### Selecting from crystals of space group Cmmm by formation energy

Calculations with RPA@r2SCAN in VASP are run on 11 crystals of space group Cmmm in turn. The aim is a formation energy of 0.41 eV/atom. The tolerance is 0.08 eV/atom. Structure relaxation was done in a separate step with r2SCAN. For all candidates, the mean atomic mass is known in advance. It is listed in the following table.

```
candidate,mean atomic mass (u)
InMoO4,45.8
NiCu3,62.3
NbRuO4,43.0
W2SiGe,117.1
CaMgC4,18.7
AuRh3,126.4
RuSiO4,32.2
TiGeO4,30.7
NbMo,94.4
AuPd3,129.1
RuGeO4,39.6
```

The choice of candidates is guided by earlier results for crystals of space group Cmmm. In these, the formation energy is mostly higher when the mean atomic mass is higher.

The first candidate is RuSiO4. Its formation energy comes out as -1.85 eV/atom.

The target is higher than this result. The next choice is W2SiGe, whose mean atomic mass is higher, at 117.1 u. It gives 0.38 eV/atom.

This crystal is the one that was looked for. The search ends here.